At what biaxial strain in the (0001) plane does ZnHgSeS (R3m) reach a mean nearest-neighbour distance of 2.4001 Å, to within 0.0030 Å? I run LDA calculations in CP2K 2026.2 to answer that. Keep in mind that the setup allows -3, -1.5, 0, +1.5 and +3 % and nothing else.

At 0 %, the first run comes out at 2.4176 Å. At this point the result is too high, and stretching a crystal usually moves its atoms apart. That points to -3 %, and the run there gives 2.3868 Å. Drawing a straight line through the last two results, I expect the target near -1.7 %. I run the nearest available setting, -1.5 %, and get 2.4019 Å. That result is close enough to 2.4001 Å, and the search ends after three runs.